Which of 13 crystals of space group R-3m has a Debye temperature of 394.25 K, within 7.00 K? Candidates are calculated one at a time, using EAM in LAMMPS 22 Jul 2025.

Earlier calculations supply the volume per atom for each candidate. The table below gives them.

| candidate | volume per atom (Å³) |
|---|---|
| Ta3Mo2 | 17.014 |
| Ag4Pt | 16.270 |
| Co2Ni4Pd | 11.668 |
| FeNi2Pt | 11.948 |
| Co2Ni2Pd | 11.955 |
| Cu2AgPt | 13.861 |
| Ag6Au7 | 17.807 |
| Ta2Mo3 | 16.503 |
| Fe4Pd3 | 13.201 |
| CoNi2Cu | 11.177 |
| FeCoNi2 | 11.116 |
| Ni2PdPt | 12.886 |
| Cu6Pt | 12.127 |

Earlier results cover crystals of space group R-3m. In these, the Debye temperature is mostly lower where the volume per atom is larger. The search uses this as a guide.

1. The first candidate is Ag6Au7. Its Debye temperature comes out at 162.63 K.
2. This undershoots. The search turns to FeCoNi2, whose volume per atom is smaller at 11.116 Å³. The result is 401.80 K.
3. The linear estimate calls for a volume per atom near 11.327 Å³. The closest remaining candidate is CoNi2Cu, with 11.177 Å³. The result is 430.10 K.
4. CoNi2Cu breaks the rule of thumb. Its result lies further from the target. So the volume per atom is not all that counts. To bring the result down, the search picks a crystal with a larger volume per atom: Cu6Pt (12.127 Å³). It gives 281.30 K.
5. Linear estimate for the volume per atom: about 11.406 Å³. Nearest remaining candidate: Co2Ni4Pd, at 11.668 Å³. Result: 398.43 K.

This is the crystal that was looked for. The search took five runs.